Selection among crystals that contain sodium by band gap

The target is a band gap of 1.0 eV, within 0.1 eV. The candidates are 11 crystals that contain sodium. One candidate at a time is calculated with LDA (VWN) in FLEUR MaX-R8.1. The crystal structures had been relaxed beforehand with PBEsol. For each candidate, the mean atomic mass is known in advance:

```
candidate	mean atomic mass (u)
NaScO2 (I4_1/amd)	25
NaZnSb (P4/nmm)	70
Na2TiMoO6 (R3)	29
NaMgSb (P4/nmm)	56
NaCu2 (P6/mmm)	50
NaIn3 (Cu3Au type)	92
NaSbN2 (R-3m)	43
Na2PtH6 (Fm-3m)	27
NaMg14Ta (P-6m2)	34
NaInS2 (R-3m)	50
NaCaSb (P4/nmm)	62
```

Among crystals that contain sodium, a higher mean atomic mass mostly goes with a smaller band gap. This rule comes from earlier results. It is used to pick the next candidate.

The search starts with NaScO2. The result is 3.4 eV. The value is too high. The search moves to a higher mean atomic mass. For NaCaSb, with 62 u, the result is 0.9 eV. This is the crystal sought. The search stops after two runs.